Locating a target mean nearest-neighbour distance for Zn10TeSe8S (Cm) by scanning the biaxial strain in the (001) plane

Using VASP at the PBEsol level, we search for the biaxial strain in the (001) plane that brings the mean nearest-neighbour distance of Zn10TeSe8S (Cm) to 2.4102 Å within 0.0020 Å. We considered exclusively the values -3, -2, -1 and 0 %.

Starting from 0 %, the result is 2.4240 Å. Physical reasoning sets the next step: stretching a crystal usually moves its atoms apart. As the value is too high, the search continues at −2 % and obtains 2.4062 Å.

The results at −2 % and 0 % bracket the target. At −1 %, between them, the value is 2.4158 Å. For the target of 2.4102 Å, the two neighbouring settings −2 % and −1 % give results on either side, both outside the tolerance. Closest among them is −2 %, with 2.4062 Å. Drawing a straight line between the two results gives about −1.6 %.